### Picking a crystal from crystals with the cubic perovskite structure by its maximum zone-centre phonon frequency without LO shift

Which of 10 crystals with the cubic perovskite structure has a maximum zone-centre phonon frequency without LO shift of 500.60 cm⁻¹, within 10.00 cm⁻¹? We calculate the maximum zone-centre phonon frequency without LO shift one candidate at a time with r2SCAN in the unnamed code. For each candidate, the bulk modulus from earlier calculations is listed here.

```
candidate  bulk modulus (GPa)
KZnF3                   84.63
YAlO3                  221.74
LaAlO3                 212.22
BaSnO3                 158.37
KTaO3                  209.26
TiGeO3                 198.41
SrNbO3                 190.29
BaZrO3                 163.41
BaTiO3                 180.85
RbPbI3                  16.58
```

Earlier results for crystals with the cubic perovskite structure point to a trend. A higher bulk modulus mostly comes with a higher maximum zone-centre phonon frequency without LO shift, so we pick candidates accordingly. Candidate one: RbPbI3. Result: 68.45 cm⁻¹. Because the result is too low, BaZrO3 is calculated next. Its bulk modulus of 163.41 GPa is higher, and it yields 495.13 cm⁻¹. The result is close enough to 500.60 cm⁻¹, so we have found the crystal we were after.